The aim here is to find the share of In replaced by Al at which In3P2N (Pm) has a transverse speed of sound of 3.2 km/s, within 0.1 km/s. The transverse speed of sound was calculated with MACE-MPA-0 in MACE. The setting can take only the values 33.3, 66.7, 83.3 and 100 %, and no other values were available for the calculations.

A first run at 100 % gives 4.3 km/s. Because the first run was made at an extreme setting and its value came out too high, the search can move in one direction only. With 83.3 %, the result is 3.7 km/s. Fitting a straight line to the last two points gives an estimate of about 69 %. The next run is at the nearest available setting, 66.7 %, and gives 3.2 km/s. That result lies within the tolerance, so the search stops after three runs.